From a set of 11 crystals of space group Imm2, a crystal with a bulk modulus of 238 GPa, allowing a deviation of 8 GPa, is to be found. Each candidate is calculated individually in UPET at the PET-OMAD-S level. For each candidate, the mean nearest-neighbour distance obtained in earlier calculations is shown below.

| candidate | mean nearest-neighbour distance (Å) |
|---|---|
| Al3As2P | 2.400 |
| Mg3Se2S | 2.491 |
| AlB4Sb2As3 | 2.164 |
| TiMo3CN | 2.053 |
| Al2InAs3 | 2.482 |
| Al5SbAs4 | 2.478 |
| Ga5SbAs4 | 2.469 |
| ZrTiNbN3 | 2.153 |
| Ti3Al6CuPt2 | 2.671 |
| Ga2InAs3 | 2.480 |
| In5SbAs4 | 2.653 |

Among crystals of space group Imm2, earlier results show that the bulk modulus is mostly lower where the mean nearest-neighbour distance is larger. The candidates are chosen with this in mind.

For Al3As2P, the first candidate, the calculated bulk modulus is 72 GPa. A smaller mean nearest-neighbour distance is sought in the next candidate because the last result lies below the target. This leads to TiMo3CN, with 2.053 Å, which gives 238 GPa. This is within the tolerance around the target of 238 GPa, so this crystal is the one sought. The search is ended after two runs.